For RbLaS2 (R-3m), the minimum direct gap depends on the biaxial strain in the (0001) plane. The aim is to find the setting that gives 2.642 eV within a tolerance of 0.009 eV, and PBEsol calculations in FLEUR are used for this. Prior to these calculations, each crystal structure was relaxed with PBE. Only a limited set of settings is available for the calculations, namely -2, -1, 0, +1 and +2 %.

A first run is made at 0 %, and a value of 2.782 eV is obtained.

This is too high, and from a single run the direction of the next step cannot be known. A second run is therefore made at -1 %, giving 2.717 eV.

The linear estimate from the last two runs is about -2.2 %. Since -2 % is the nearest available setting, it is chosen, and it gives 2.646 eV.

This is within the tolerance, and the search is ended.